# Effective hole mass of BaTiO3 (C222_1) as a function of biaxial strain in the (001) plane

The aim is the biaxial strain in the (001) plane giving BaTiO3 (C222_1) an effective hole mass of 1.876 mₑ, within 0.020 mₑ, found by PBEsol calculations in VASP. Results are available solely for 0, +0.8, +1.6 and +2.4 %.

The first run, at 0 %, gives 2.094 mₑ. Since the result at the extreme setting was already too high, the search continues on the one remaining side with +1.6 %, which gives 1.766 mₑ.

By a straight line through the two latest runs, the target lies at about +1.06 %, so +0.8 % is next, giving 1.864 mₑ. This is within the tolerance of the target, and the search ends.